Our question is which of 11 crystals that contain molybdenum has a maximum zone-centre phonon frequency without LO shift of 507 cm⁻¹, allowing a tolerance of 30 cm⁻¹. We calculate the maximum zone-centre phonon frequency without LO shift with PET-MAD-S 1.6 in UPET, one candidate after another.

We can draw on earlier calculations here, since they give the volume per atom of every candidate. The table that follows summarizes them.

```
candidate          structure  volume per atom (Å³)
Nb2W2Mo                 C2/m                 16.69
W2MoO9                  Cmmm                 14.90
WMo2N3                    Cm                  9.99
Nb2Mo                  P-3m1                 17.30
HfTiMo2S8               C2/m                 19.45
NaMoC3      cubic perovskite                 13.45
NbMoN2                  Pnnm                 10.42
TaNbMo2Si4              Pmmm                 15.01
MoGeC2                   R3m                 12.46
Ti3Mo3C2N4             P-3m1                 10.20
Ta2MoO8                 Cmm2                 13.83
```

To choose among the candidates, we rely on earlier results for crystals that contain molybdenum. In those, a larger volume per atom has mostly been accompanied by a lower maximum zone-centre phonon frequency without LO shift.

Our first choice is HfTiMo2S8. Its maximum zone-centre phonon frequency without LO shift turns out to be 390 cm⁻¹. This is too low, so we next try a crystal with a smaller volume per atom: Nb2Mo, whose volume per atom is 17.30 Å³. It gives 169 cm⁻¹. With Nb2Mo, the value went the wrong way, so the volume per atom cannot be the only thing that counts. The search goes on. Since the result is too low, the next candidate should have a smaller volume per atom. NaMoC3, at 13.45 Å³, gives 488 cm⁻¹. This result, 488 cm⁻¹ for NaMoC3, is close enough to 507 cm⁻¹, so the search is complete after three runs.